### In-plane stress of Ni2SiGe (Pmn2_1) against biaxial strain in the (001) plane, aiming for a target value

The question is at what biaxial strain in the (001) plane the in-plane stress of Ni2SiGe (Pmn2_1) reaches -2.397 GPa, to within 0.400 GPa. It is answered by calculations with PET-OMat-S in UPET 0.3.1. Only -2, -1, +1 and +2 % are on offer as run settings.

We begin at +1 %, which gives 2.025 GPa.

Current result too high. Physically, more stretching needs more tensile stress. That points towards -1 %, which returns -2.180 GPa. This meets the target of -2.397 GPa to within the tolerance, and the search ends.